The target is a shear modulus of 108.4 GPa, within 4.0 GPa. The candidates are 14 crystals of space group I4mm that contain germanium. Each is calculated in turn with PET-OMat-S in UPET. The table gives the volume per atom for each candidate. These values come from earlier calculations.

```
candidate    volume per atom (Å³)
HfW2Si3Ge3                 15.314
MgRhGe3                    18.729
Ni2Pt2Si3Ge                13.708
DyCo2GeSn                  17.670
SrRhGe3                    20.643
CoW2Si3Ge3                 14.071
WSiGe                      14.521
CeCo2GeSn                  18.326
Zn2Fe3RuGe2                12.731
TaW2Si3Ge3                 14.861
TmFe2SiGe                  15.178
SrNiGe3                    19.489
W3MoSi4Ge4                 14.514
MoSiGe                     14.447
```

Among crystals of space group I4mm that contain germanium, a larger volume per atom mostly goes with a lower shear modulus. Earlier results show this. We use it to pick the next candidate. We start with SrNiGe3. The result is 35.1 GPa. The value falls short of the target. We pick a smaller volume per atom. HfW2Si3Ge3 has 15.314 Å³ and yields 111.0 GPa. This matches the target of 108.4 GPa. The crystal sought is found after two runs.